Target: a band gap of 1.06 eV, within 0.09 eV. Candidates: 15 crystals that contain germanium. Each is calculated in turn with PW91 in SIESTA. The structures used here are PBEsol relaxations. The mean atomic mass of each candidate is already known:

| candidate | mean atomic mass (u) |
|---|---|
| ZrTaSiGe (Pmm2) | 93.2 |
| NiPdGe (P4/nmm) | 79.2 |
| GeSn3O8 (Cmmm) | 46.4 |
| Ge6Te5S (P1) | 92.2 |
| CaNi2Ge2 (I4/mmm) | 60.5 |
| Ge3N4 (P31c) | 39.1 |
| HfGeO4 (P-42_1m) | 52.5 |
| Cu2GeS3 (Cc) | 49.3 |
| AlAgGe2O6 (R-3) | 37.6 |
| Pt4SiGe3 (Pm) | 128.3 |
| Cd4SiGeO8 (P3m1) | 48.5 |
| Ge3SnO8 (R-3) | 38.7 |
| Si2Ge3SnN8 (Pm) | 36.1 |
| Ni4Si3Ge (Pm) | 49.0 |
| MnRh2Ge (Heusler) | 83.3 |

Among crystals that contain germanium, a higher mean atomic mass has mostly gone with a smaller band gap in earlier results. The choice follows this trend.

Starting with CaNi2Ge2 gives 0.00 eV. That is too low, so the next candidate has a lower mean atomic mass: Si2Ge3SnN8, at 36.1 u. It gives 2.18 eV. A straight line through the last two results puts the target at a mean atomic mass of about 48.6 u. Cd4SiGeO8 comes nearest among those left, at 48.5 u, and gives 1.08 eV. The result lies within the tolerance, so this is the crystal being sought.